Finding the pressure at which HgI (I4/mmm) reaches a given minimum direct gap

For HgI (I4/mmm), the minimum direct gap depends on the pressure. The aim is a minimum direct gap of 2.19 eV, within 0.03 eV. We calculate it with GLLB-SC in GPAW 26.7.0. The crystal structures had been relaxed beforehand with r2SCAN+D3(BJ). Calculations are available only at the following settings: 0, 1, 2 and 3 GPa.

The search starts at 0 GPa, which gives 2.64 eV. The value from the first run is too high. That run used the outermost setting, so nothing lies further in that direction. We therefore turn to 1 GPa, and obtain 2.38 eV. A straight line through the two latest results suggests about 1.7 GPa. Since 2 GPa is the nearest setting, we run there. It gives 2.19 eV. The result is close enough to 2.19 eV. The search is complete after three runs.